# Screening point defects in crystals that contain germanium for a chosen maximum gap near the Fermi level

Our goal is to find, among 12 point defects in crystals that contain germanium, a crystal with a maximum gap near the Fermi level of 1.40 eV, to within 0.09 eV. The maximum gap near the Fermi level is calculated with r2SCAN in the unnamed plane-wave code, one candidate at a time.

Earlier calculations give us the change in volume per atom of every candidate, as listed here:

```
candidate    crystal structure                      defect  change in volume (%)
CdGeP2                   I-42d  Ti-doped, cell of 32 atoms                 -0.46
Ge2SnO6                   C2/c   V-doped, cell of 36 atoms                 -1.05
Sc2GeTe2Se2               Imm2                      10% As                  0.27
MgZnSiGeO6                  R3  Sb-doped, cell of 40 atoms                  6.36
Si3GeO8                   Cmmm  Nb-doped, cell of 48 atoms                  1.99
MgSc2GeO6               P2_1/c   N-doped, cell of 40 atoms                  0.83
Si2GeN4                   Imma   C-doped, cell of 28 atoms                  1.21
Al6Ge5                    R-3c  Sb-doped, cell of 66 atoms                  0.82
K2Ge2Pb2O7                 P-3  Cs-doped, cell of 39 atoms                  2.17
Si3Ge2SnN8                  Pm  Al-doped, cell of 28 atoms                  1.97
Ge3C5                    P-43m   B-doped, cell of 64 atoms                 -1.60
Si7Ge                       Cm                    3.57% Al                  0.85
```

Earlier results for point defects in crystals that contain germanium show that those with a larger change in volume per atom mostly have a larger maximum gap near the Fermi level, and we use this to guide the choice. The first candidate is Sb-doped MgZnSiGeO6, which gives 2.88 eV. Too high. Cs-doped K2Ge2Pb2O7, whose change in volume per atom is 2.17 %, is smaller in change in volume per atom and gives 3.57 eV. With Cs-doped K2Ge2Pb2O7 we actually got further from the target, which the rule of thumb didn't predict. Clearly the change in volume per atom doesn't decide everything. To come down, the next choice is V-doped Ge2SnO6, whose change in volume per atom of -1.05 % is smaller. It gives 1.88 eV. The result exceeds the target. The next choice, B-doped Ge3C5, has a smaller change in volume per atom of -1.60 % and gives 1.39 eV. We can stop here. B-doped Ge3C5 comes out at 1.39 eV, which is on target, after four runs.